**Searching among crystals that contain zinc for a chosen band gap**

We look for a crystal with a band gap of 2.83 eV, within 0.10 eV, among 10 crystals that contain zinc. Each candidate is calculated separately with mBEEF, using VASP 6.6.1.

The table below gives the formation energy of each candidate, taken from earlier calculations.

<table>
<tr><th>candidate</th><th>structure</th><th>formation energy (eV/atom)</th></tr>
<tr><td>ZnGeSbP</td><td>I2_12_12_1</td><td>-0.07</td></tr>
<tr><td>ZnGeSb2</td><td>I-42d</td><td>-0.03</td></tr>
<tr><td>MgZnSi2Sb2As2</td><td>C2</td><td>-0.15</td></tr>
<tr><td>ZnSiO3</td><td>R3c</td><td>-2.21</td></tr>
<tr><td>HfZnCu2Se4</td><td>I-4</td><td>-0.67</td></tr>
<tr><td>Zn2Al3</td><td>P-3m1</td><td>0.14</td></tr>
<tr><td>ZnGeO3</td><td>R3c</td><td>-1.68</td></tr>
<tr><td>ZnAlSbS</td><td>R3m</td><td>-0.52</td></tr>
<tr><td>CdZnS2</td><td>I-42d</td><td>-0.82</td></tr>
<tr><td>ZnAlPS</td><td>R3m</td><td>-0.84</td></tr>
</table>

The search is guided by a trend seen in earlier results for crystals that contain zinc, where a higher formation energy mostly comes with a smaller band gap.

1. Starting with CdZnS2, we obtain 2.28 eV.
2. The value is below the target. The next candidate therefore has a lower formation energy: ZnAlPS, at -0.84 eV/atom, gives 2.87 eV.

This crystal is therefore the one that was looked for, and the search ends here.